### Finding among crystals that contain selenium a crystal with a target bulk modulus

Using PET-MAD-S 1.6+D3(BJ) in UPET, we calculated the bulk modulus of one candidate at a time, looking among 12 crystals that contain selenium for a value of 46 GPa within 1 GPa.

The mean nearest-neighbour distance of each candidate was already known from earlier calculations and is listed below.

| candidate | mean nearest-neighbour distance (Å) |
|---|---|
| InAgTeSe (I2_12_12_1) | 2.67 |
| MoSeS (R3m) | 2.45 |
| HfSn4Se2S8 (P3m1) | 2.59 |
| Ga2SeS (P-6m2) | 2.39 |
| WMoSe2S2 (P-6m2) | 2.46 |
| In2TeSe (P3m1) | 2.74 |
| Sb6Te4Se4S (Cm) | 2.86 |
| Cd2TeSe (P3m1) | 2.69 |
| BiSbTe2Se (Cm) | 2.92 |
| Sn3SeS5 (P3m1) | 2.59 |
| Bi4Sb4Te5Se6S (Pm) | 2.92 |
| WSe2 (P6_3/mmc) | 2.53 |

Earlier data on crystals that contain selenium showed a larger mean nearest-neighbour distance mostly paired with a lower bulk modulus. The next candidate was chosen with this in mind.

The first candidate was Bi4Sb4Te5Se6S, whose bulk modulus came out as 32 GPa. Since the value was below the target, the search moved to a smaller mean nearest-neighbour distance with InAgTeSe, at 2.67 Å, which gave 46 GPa. With the value inside the tolerance around the target of 46 GPa, this crystal was the answer, found after two runs.